## Matching a wanted density within a set of crystals that contain phosphorus

Which of these 14 crystals that contain phosphorus has a density of 3.161 g/cm³, within 0.090 g/cm³? To find out, we calculate the density candidate by candidate, with GFN1-xTB in tblite.

Each candidate comes with a known mean atomic mass, listed here.

\begin{tabular}{lr}
\hline
candidate & mean atomic mass (u) \\
\hline
AlGa2In2P5 (Imm2) & 55.1 \\
B2PN (Pmn2\_1) & 16.7 \\
In6As3P2N (P3m1) & 82.5 \\
Al2B6AsP7 (P3m1) & 25.7 \\
In3AsP2 (Cmc2\_1) & 80.2 \\
Ga5As2P2N (R3m) & 57.4 \\
Al2GaInAsP3 (Pmm2) & 50.8 \\
Ga2AsP (Pmc2\_1) & 61.3 \\
Al2In2AsP3 (Pm) & 56.4 \\
In4As3P (P3m1) & 89.4 \\
AlGa2In3As3P3 (P31m) & 69.0 \\
Al6GaAs6P (Cm) & 50.9 \\
B7SbP8 (P-6m2) & 27.8 \\
Al2Ga3P5 (R3m) & 41.8 \\
\hline
\end{tabular}

For crystals that contain phosphorus, earlier results suggest a simple trend: the mean atomic mass and the density tend to rise together, so a higher mean atomic mass mostly means a higher density. We let this trend guide the search.

1. Our starting candidate is Al6GaAs6P. Its density turns out to be 3.857 g/cm³.
2. That lies above the target, so we look for a lower mean atomic mass. The choice is B7SbP8, whose mean atomic mass is 27.8 u, and the result is 2.797 g/cm³.
3. The last two results give a linear estimate. The target should lie at a mean atomic mass of about 35.7 u. Among those left, Al2Ga3P5 is closest at 41.8 u. It yields 3.152 g/cm³.

This crystal is the one we were looking for, so the search ends here.